The question is this. Which of 12 crystals of space group I4_1/a has an effective hole mass of 0.65 mₑ, within 0.06 mₑ? The effective hole mass is calculated for one candidate at a time, with r2SCAN in the unnamed plane-wave code. We begin with known results. Earlier calculations provide the band gap of each candidate, as listed below.

| candidate | band gap (eV) |
|---|---|
| BaWS4 | 1.772 |
| HfGeS4 | 0.350 |
| Li4HN | 2.474 |
| LaNbS4 | 1.583 |
| AgTcO4 | 1.726 |
| LuNbO4 | 4.218 |
| CaWS4 | 1.145 |
| NbBiO4 | 3.237 |
| SrWS4 | 1.441 |
| ScNbO4 | 3.843 |
| LaNbSe4 | 1.067 |
| ZnMoO4 | 2.090 |

Among crystals of space group I4_1/a, a larger band gap mostly goes with a larger effective hole mass. We use this to guide the search.

We begin with SrWS4. The result is 1.47 mₑ.

The result lies above the target. We therefore turn to a crystal with a smaller band gap: HfGeS4, at 0.350 eV. Its value is 0.63 mₑ.

This crystal meets the requirement, and the search ends.